Our goal is a crystal with an ionisation energy of 5.123 eV, allowing 0.040 eV either way. There are 10 films with (10-10) faces to choose from, and each calculation, done with r2SCAN in the unnamed plane-wave code, covers one of them.

For each candidate, the band gap is known from earlier calculations and is shown in the table.

| candidate | crystal structure | film | band gap (eV) |
|---|---|---|---|
| InN(10-10) | wurtzite | 15.5 Å | 0.296 |
| K2TiF6(10-10) | P-3m1 | 4.9 Å | 5.390 |
| GaAs(10-10) | wurtzite | 14.0 Å | 1.257 |
| GaP(10-10) | wurtzite | 10.0 Å | 1.669 |
| Mg2SnS3(10-10) | P-3m1 | 6.6 Å | 2.621 |
| Li2HCl(10-10) | R-3m | 3.8 Å | 3.748 |
| AlN(10-10) | wurtzite | 16.3 Å | 3.260 |
| BaNaP(10-10) | P-62m | 20.4 Å | 0.862 |
| MgZn3Cd2O6(10-10) | P31m | 15.3 Å | 1.375 |
| CdO(10-10) | wurtzite | 12.6 Å | 0.492 |

To choose the next candidate, we use a trend from earlier results for films with (10-10) faces: where the band gap is larger, the ionisation energy is mostly higher too.

1. The first candidate is K2TiF6(10-10). Its ionisation energy comes out as 7.636 eV.
2. Since the result exceeds the target, the next candidate has a smaller band gap. This is Mg2SnS3(10-10) (2.621 eV), which gives 6.007 eV.
3. A straight line through the last two results puts the target at a band gap of about 1.118 eV. Of the remaining candidates, GaAs(10-10) comes nearest (1.257 eV), and it gives 5.099 eV.

So this crystal is the one we were looking for.